Target: a band gap of 4.2 eV, within 0.2 eV. Candidates: 13 crystals that contain germanium. Each is calculated in turn with vdW-DF-cx in SIESTA. All geometries come from an earlier relaxation with PBE. For every candidate the mean atomic mass is known in advance:

```
candidate  structure  mean atomic mass (u)
MoSiGe          I4mm                    66
Si4Ge5Sn        Imm2                    59
ZrGe3O8         P2/m                    36
Pt8Si7Ge          Pm                   114
MgGeBiP          R3m                    84
CoGe            C2/m                    66
Ni4Si3Ge          R3                    49
SiGeO4            C2                    27
ZnGeN2        Pna2_1                    42
SiGeO4          P6_3                    27
Ni2SiGe         Pmm2                    55
Si2GeSnO8       Pmmm                    31
SiGe            Pmma                    50
```

Among crystals that contain germanium, a higher mean atomic mass has mostly gone with a smaller band gap in earlier results. The choice follows this trend. The first candidate is Si2GeSnO8, with a band gap of 1.8 eV. Too low. Next comes SiGeO4 (C2), with a lower mean atomic mass of 27 u. Result: 4.1 eV. A match. Search finished after two runs.